Target: a Young's modulus of 139.9 GPa, within 7.0 GPa. Candidates: 14 crystals that contain indium. Each is calculated in turn with r2SCAN in the unnamed plane-wave code.

Earlier calculations give the mean nearest-neighbour distance of each candidate:

```
candidate           mean nearest-neighbour distance (Å)
AlInP2 (P-4m2)                                   2.4269
AlIn3Sb3As (R3m)                                 2.6473
Mg3InC (Pm-3m)                                   2.4178
InFeCo2 (Heusler)                                2.5721
Ga3InN4 (P-43m)                                  1.9851
AlGa3In2Sb6 (P3m1)                               2.6875
AlInO3 (R32)                                     1.9702
GaInAsP (P-4m2)                                  2.4747
GaInSb2 (P-4m2)                                  2.7180
In2PN (P-4m2)                                    2.3023
ScIn3N4 (P3m1)                                   2.1369
Ga2InAs2P (P3m1)                                 2.4643
AlGa4InAs3P3 (P1)                                2.4072
ScInN2 (Cm)                                      2.1152
```

For crystals that contain indium, earlier results indicate that the Young's modulus is mostly lower where the mean nearest-neighbour distance is larger. The search uses this to decide which candidate to try.

The first candidate is GaInAsP. Its Young's modulus is 100.0 GPa. That is too low. So the next candidate has a smaller mean nearest-neighbour distance: In2PN, with 2.3023 Å. It gives 102.9 GPa. This is too low. The next candidate is ScIn3N4, whose mean nearest-neighbour distance is smaller, at 2.1369 Å. It gives 144.1 GPa. This is the crystal searched for. The search ends.